Determination of the strain along [1-100] under uniaxial stress at which NbN (NiAs type) attains a target volume per atom

The aim was to find the strain along [1-100] under uniaxial stress for which the volume per atom of NbN (NiAs type) equals 10.68 Å³ to within 0.01 Å³. To this end, PBEsol calculations were run with VASP. Runs are available at -0.8, 0, +0.8 and +1.6 % only.

The search was started at +0.8 %. The result was 10.64 Å³.

So far the result is too low. It is known that stretching a crystal usually gives it more volume. Accordingly, +1.6 % is chosen as the next setting, and 10.68 Å³ is obtained. This lies within the tolerance, and the search is ended.